# Finding the strain along [001] under uniaxial stress that gives LuNi2 (cubic Laves) the wanted uniaxial stress

Target: a uniaxial stress of -0.838 GPa for LuNi2 (cubic Laves), within 0.200 GPa, to be reached by adjusting the strain along [001] under uniaxial stress. Runs use PET-OMAD-S in UPET. Runs are possible only at -1.6, -0.8, +0.8 and +1.6 %.

First run at +0.8 % gives 0.935 GPa. Current result too high, and more stretching needs more tensile stress, so the search moves to -1.6 %. Result: -1.960 GPa.

The last two runs give a linear estimate of about -0.67 %. Nearest available: -0.8 %, with -0.968 GPa. This is within the tolerance, so the search ends.

Table of these runs, chronological:

| strain (%) | uniaxial stress (GPa) |
|---|---|
| 0.8 | 0.935 |
| -1.6 | -1.960 |
| -0.8 | -0.968 |